### Tuning the in-plane stress of NbAs (I4_1md) through the biaxial strain in the (110) plane

The question was what biaxial strain in the (110) plane brings the in-plane stress of NbAs (I4_1md) to -3.348 GPa, give or take 0.300 GPa. I searched for the answer with CHGNet 0.3.0 in the chgnet package. I can't choose the setting freely. The runs can be done at -2, -1, +1 and +2 % and at no other values.

I started at +2 % and got 2.444 GPa.

The last result was too high, and since more stretching needs more tensile stress, -1 % was the sensible next setting. That run gave -1.500 GPa.

The last two runs, joined by a straight line, point to about -2.4 %. I went with -2 %, the closest I could do, which gave -3.353 GPa.

This meets the target of -3.348 GPa within the tolerance, and I ended the search after three runs.

Here is the full list of runs, in the order I ran them.

| strain (%) | in-plane stress (GPa) |
|---|---|
| 2 | 2.444 |
| -1 | -1.500 |
| -2 | -3.353 |